## Finding a given mean nearest-neighbour distance within crystals of space group P-62m that contain oxygen

This search looks for a mean nearest-neighbour distance of 2.130 Å, within 0.006 Å, among 10 crystals of space group P-62m that contain oxygen, calculating one candidate at a time with PET-OMat-S in UPET 0.3.1. The candidates and their known mean atomic masses:

| candidate | mean atomic mass (u) |
|---|---|
| La6TiVO12 | 56.2 |
| Y3MnO6 | 41.8 |
| Y3TiO6 | 41.1 |
| LiO | 11.5 |
| KO | 27.5 |
| Y3CoO6 | 42.2 |
| NaO | 19.5 |
| Y3VO6 | 41.4 |
| TiO | 31.9 |
| Y3CrO6 | 41.5 |

The choice draws on earlier results for crystals of space group P-62m that contain oxygen: there, a higher mean atomic mass usually comes with a larger mean nearest-neighbour distance. For Y3CoO6, the first candidate, the mean nearest-neighbour distance comes out as 2.052 Å. Below the target. Next is La6TiVO12, whose mean atomic mass is higher at 56.2 u, giving 2.131 Å. This crystal is the one sought, and the search ends.